**The formation energy across crystals that contain cadmium and how to hit a target**

To find which of 9 crystals that contain cadmium has a formation energy of -0.674 eV/atom within 0.050 eV/atom, we run r2SCAN calculations in the unnamed code, one candidate at a time. The mean nearest-neighbour distance of every candidate is already known from earlier calculations. The table below collects these values.

```
candidate   structure  mean nearest-neighbour distance (Å)
MgCd7O8          P3m1                                2.148
ThCd2          P6/mmm                                3.083
Cd2GeSnO6          R3                                1.979
ZnCd2Se3   I2_12_12_1                                2.586
ZnCd5Se6           C2                                2.619
CdSnO3            R32                                2.106
CdHgSn2S4        P3m1                                2.681
MgZnCd2O4        Amm2                                2.033
HgCdSe2            Cm                                2.662
```

Earlier results for crystals that contain cadmium show that those with a larger mean nearest-neighbour distance mostly have a higher formation energy, which helps guide the choice here.

First up is MgZnCd2O4, which gives -1.679 eV/atom. Too low, so a larger mean nearest-neighbour distance is called for. The next choice is HgCdSe2, at 2.662 Å, and it yields -0.503 eV/atom. A linear estimate through the two most recent results gives a mean nearest-neighbour distance of about 2.571 Å. Of the candidates still available, ZnCd2Se3 lies nearest at 2.586 Å, and its result is -0.663 eV/atom. This is the crystal we were looking for, so the search stops here.